This experiment determines, with PBE in Quantum ESPRESSO 7.5, the biaxial strain in the (11-20) plane at which B2PN (P3m1) has a maximum zone-centre phonon frequency without LO shift within 4.00 cm⁻¹ of 924.26 cm⁻¹. Only the settings -1, 0, +1 and +2 % are available for the calculations.

Run 1, at 0 %, gives 953.47 cm⁻¹.

Too high. To learn which direction lowers it, the next run is at +1 %, which gives 926.81 cm⁻¹.

With this result inside the tolerance, the search is concluded.